The question here is at which pressure the density of Nb3Sb2 (R-3m) reaches 8.585 g/cm³, within 0.010 g/cm³. Calculations with PBEsol in VASP 6.6.1 are used to answer it. Calculations are available only at the following settings: 0, 1, 2 and 4 GPa.

The first run, at 0 GPa, gives 8.342 g/cm³. With the result too low, we can rely on a simple physical fact: pressure raises the density. The setting that this suggests next is 1 GPa, and it gives 8.405 g/cm³.

The last two runs, joined by a straight line, suggest about 3.9 GPa. We therefore try 4 GPa, the nearest available setting, which gives 8.587 g/cm³. Since this agrees with 8.585 g/cm³ within the tolerance, the search is complete after three runs.